**Finding the pressure that gives MgCu4Sn (F-43m) a chosen lattice parameter a**

The lattice parameter a of MgCu4Sn (F-43m) is to be brought to 6.9981 Å, within 0.0100 Å, by a suitable choice of pressure. The calculations use PBE in VASP 6.6.1. Calculations can be run only at the settings 0, 4, 8 and 16 GPa, so the answer has to be taken from among these values.

The search starts at 0 GPa, with a result of 7.0876 Å.

Here the value is too high, and pressure usually shortens the lattice parameters. This points to 8 GPa as the next setting, which yields 6.9289 Å.

The last two results, joined by a straight line, reach the target at about 4.5 GPa. A run at 4 GPa, the nearest setting, gives 7.0012 Å.

This is close enough to the target to fall within the tolerance, and the search finishes with three runs.